I want the biaxial strain in the (001) plane at which NiRu3 (Pmm2) has a mean nearest-neighbour distance of 2.6028 Å, to within 0.0020 Å. The runs are LAK calculations in VASP 6.6.1. The settings available to me are -1.5, -0.75, 0, +0.75 and +1.5 %, and no others.

Run 1, at +1.5 %, gives 2.6262 Å. The last result is too high, and stretching a crystal usually moves its atoms apart. I therefore chose +0.75 % as the next setting. Result: 2.6213 Å.

A straight line through the last two runs reaches the target at about -2.08 %. The nearest available setting is -1.5 %, which gives 2.5897 Å. Taking the last two points as a straight line puts the target at roughly -0.57 %, so I go to -0.75 %, the nearest setting. It gives 2.6025 Å. That is inside the tolerance, and I need no further runs.